Finding the biaxial strain in the (001) plane at which HfS3 (P2_1/m) reached a chosen density

The question was at which biaxial strain in the (001) plane HfS3 (P2_1/m) would have a density of 5.502 g/cm³, to within 0.020 g/cm³. Calculations with r2SCAN+rVV10 in VASP 6.6.1 were used to answer it. We were able to run the calculations at 0, +1.5, +3 and +4.5 % and at no other settings.

The first setting tried was 0 %, and the result was 5.607 g/cm³. At this point the value was too high. From physics, stretching a crystal usually lowers its density. Following this, +3 % was run next and gave 5.378 g/cm³. A linear estimate from the last two runs put the target at about +1.4 %. The closest setting available was +1.5 %, and the run there gave 5.489 g/cm³. As this was close enough to 5.502 g/cm³, the search was finished.